Calculations with PBEsol in VASP determine the pressure at which Hf (hcp) has a c-axis Drude plasma energy of 4.56 eV, to within 0.01 eV. Runs are available only at 0, 1.5, 3 and 4.5 GPa.

At 0 GPa the result is 4.42 eV. The first run used the setting at one end of the range, and its value came out too low. That leaves only the settings on one side, so 3 GPa is tried next. It gives 4.52 eV. The last two runs, joined by a straight line, put the target near 4.2 GPa. The run at 4.5 GPa, the closest setting available, gives 4.58 eV. The search ends without a match. Settings 3 GPa and 4.5 GPa are adjacent and bracket the target of 4.56 eV. Neither result is within tolerance. Closest: 4.5 GPa, with 4.58 eV. A straight line between them gives about 4.0 GPa.

The following table lists each of the runs above in the order in which they were carried out.

```
pressure (GPa)  c-axis Drude plasma energy (eV)
0                                          4.42
3                                          4.52
4.5                                        4.58
```